Our goal is to find, among 11 crystals that contain tantalum, a crystal with a density of states near the Fermi level of 0.304 states/eV per atom, to within 0.010 states/eV per atom. The density of states near the Fermi level is calculated with LDA in the unnamed plane-wave code, one candidate at a time.

Each candidate's volume per atom is already known from earlier calculations, and the table collects them:

```
candidate,volume per atom (Å³)
ZrTaSiN (R3m),14.106
TaCu (WC type),14.532
TaC (rock salt),10.751
TaVC2 (P6_3mc),11.711
TaVO4 (Cmmm),10.562
TaC (NiAs type),11.316
TiTaAl2 (P2/m),16.094
TaRe (Cmmm),15.607
SrTaNb2O6 (Amm2),12.240
TiTaNbC3 (P3m1),10.446
Ta2Nb4C3 (C2/m),13.509
```

For crystals that contain tantalum, earlier results suggest that a larger volume per atom mostly goes with a higher density of states near the Fermi level. That tells us which candidate to try. The first candidate is TaCu, which gives 0.614 states/eV per atom. Too high. TaC (rock salt), whose volume per atom is 10.751 Å³, is smaller in volume per atom and gives 0.308 states/eV per atom. That matches the target of 0.304 states/eV per atom, and we can stop after two runs.